## Selection by band gap within crystals that contain oxygen

This section reports on a search among 11 crystals that contain oxygen for one with a band gap of 2.09 eV, with a tolerance of 0.20 eV. Each candidate is calculated in turn with PW91 in GPAW 26.7.0. Prior to these calculations, the crystal structures had been relaxed with PBE.

The known values of mean atomic mass for the candidates are collected in the table below.

| candidate | mean atomic mass (u) |
|---|---|
| Sc2SeO2 (I4/mmm) | 40 |
| Li2AlGaO4 (C2/m) | 22 |
| Hf3TiO8 (Amm2) | 59 |
| Ca2GaAuO4 (P4/mmm) | 51 |
| NaTi2BiO6 (P4mm) | 42 |
| Ta2O5 (Cmmm) | 63 |
| Si3GeO8 (Cmmm) | 24 |
| Na2HgO2 (I4/mmm) | 56 |
| YAlO3 (cubic perovskite) | 33 |
| Ba2TaBiO6 (P4/mmm) | 76 |
| LiBO2 (I-42d) | 12 |

Within crystals that contain oxygen, earlier results suggest that the band gap is mostly smaller where the mean atomic mass is higher. The candidates are chosen with this in mind. The first candidate is Hf3TiO8, whose band gap comes out as 2.73 eV. The result lies above the target. Accordingly, Ta2O5 was selected, whose mean atomic mass of 63 u is higher. Its calculation yielded 1.96 eV. This crystal is therefore the one sought, and the search is concluded after two runs.